**Reaching a chosen volume per atom in Al5NiCuPt2 (P3m1) by adjusting pressure**

The question here concerns Al5NiCuPt2 (P3m1): what pressure brings its volume per atom to 16.51 Å³, give or take 0.03 Å³? Calculations with PBE, carried out in GPAW 26.7.0, provide the answer. The calculations, however, can only be carried out at 0, 1.5, 3 and 4.5 GPa, and at no other settings.

A first calculation at 3 GPa returns 16.31 Å³.

The result up to this point is too low. It is known that pressure lowers the volume per atom, so the setting has to be shifted accordingly, and with 1.5 GPa the calculation gives 16.50 Å³. With this result inside the tolerance, the search stops, having taken two runs in total.